TiTaNb2N4 (P4/mmm): setting the change in volume per atom by means of pressure

The pressure is varied until the change in volume per atom of TiTaNb2N4 (P4/mmm) equals -0.9 % to within 0.1 %. Each run is a calculation with PBEsol in VASP. The set of admissible settings is restricted to 1.5, 3, 4.5 and 6 GPa.

The search begins at 4.5 GPa, where the result is -1.3 %. This is too low. Since a single run does not show in which direction to move, a second run is made at 6 GPa, giving -1.7 %. From the last two points, a linear estimate puts the target at roughly 3.0 GPa. Using 3 GPa, the nearest available setting, the calculation gives -0.9 %. This is sufficiently close to -0.9 %, and the search concludes at this point.